To find the share of Ti replaced by Nb at which TiMnP2 (P-3m1) has a lattice parameter c of 6.062 Å within 0.020 Å, runs at several settings are calculated with PBE in the unnamed code. Calculations are available only at 0, 33.3, 66.7 and 100 %.

The search begins at 33.3 %, which gives 5.849 Å. Too low so far. A second run at 0 % is needed to see which way to go, and it gives 5.755 Å. The last step went the wrong way, so the next run is at 100 %, on the other side. It gives 6.064 Å. The result is within the tolerance, and with that the search is complete after three runs. Between the runs, a value of exactly 6.062 Å would lie at roughly 99.4 %.

The table below lists all of these runs in the order in which they were made.

| share replaced (%) | c (Å) |
|---|---|
| 33.3 | 5.849 |
| 0 | 5.755 |
| 100 | 6.064 |